### Screening crystals of space group I4/mmm to match a target density

Which of 11 crystals of space group I4/mmm had a density of 6.792 g/cm³, within 0.200 g/cm³? To find out, we calculated the density of one candidate at a time, using r2SCAN in GPAW. Before starting, we collected the known mean atomic mass of each candidate in a table.

```
candidate  mean atomic mass (u)
NbAl3                        43
VAl3                         33
Zr2Cu                        82
NbPd3                       103
BaBe2P2                      43
NiIr2Si6                     68
Mn2Al                        46
TaAl3                        65
Ag2PdH4                      47
Li2GeN2                      23
KC2                          21
```

Our choice was guided by earlier results for crystals of space group I4/mmm. In those, a higher mean atomic mass had mostly come with a higher density.

1. Our first calculation was for VAl3, which gave 3.775 g/cm³.
2. This was too low, so next we chose a crystal with a higher mean atomic mass: TaAl3, whose mean atomic mass is 65 u. It gave 6.931 g/cm³.

Its result fell within the tolerance of the target, and we ended the search after two runs.